Finding the share of P replaced by As at which the electronic permittivity of P3N5 (Imm2) is 5.371, within 0.090, took several PBEsol calculations in VASP 6.6.1, which I describe below. Bear in mind that the calculations can be set up at 0, 33.3, 66.7 and 100 % and at no other settings.

I started at 66.7 % and got 6.379. Since the result was too high and one point alone gives no direction, I added a run at 0 %, which came out at 5.318. This run, at 0 %, gave 5.318, which is close enough to 5.371, and so two runs were enough.